### Choosing biaxial strain in the (001) plane to set the band gap of GeS2 (I-42d)

I search for the biaxial strain in the (001) plane that brings the band gap of GeS2 (I-42d) to 2.97 eV ± 0.01 eV, calculating with r2SCAN in the unnamed code. Available settings: -1.5, 0, +1.5 and +3 %. Calculations at other settings are not possible.

At +3 %, the result is 3.03 eV. My first run used the setting at one end of the range, and its result came out too high. That leaves only settings on one side, so I ran 0 % next, which gives 2.97 eV. The value is close enough to 2.97 eV, so I end the search after two runs.